Finding the biaxial strain in the (100) plane that gives ZrHf3O8 (I-42m) the wanted strain normal to the plane

At which biaxial strain in the (100) plane does the strain normal to the plane of ZrHf3O8 (I-42m) reach -0.905 %, within 0.090 %? Calculations with PBE in VASP 6.6.1 are used to find out. Calculations are available only at -2.4, -1.2, +1.2 and +2.4 %.

At -1.2 %, the starting point, the result is 0.477 %.

So far the result is too high. It is known that a crystal that is stretched in a plane usually gets thinner across it. The search therefore moves to +2.4 %, which gives -0.843 %.

The target was -0.905 %. This result is within the tolerance, so no further run is needed.